The question was at which pressure the minimum direct gap of Cu2WSe2S2 (Fmm2) would come to 1.335 eV, with a tolerance of 0.010 eV. Calculations with r2SCAN+rVV10 in VASP 6.6.1 were used to answer it. All structures used here had first been relaxed with PBE+D3(BJ). The available settings were 0, 2, 4 and 6 GPa, and no runs were made at other values.

The first run, at 0 GPa, gave 1.476 eV.
The opening run sat at one end of the range of settings, and its result was too high. That left settings on one side only, and the run at 4 GPa that followed gave 1.333 eV.
This was close enough to the target, and we stopped the search at that point.
Interpolation between the runs placed the exact value of 1.335 eV at about 3.94 GPa.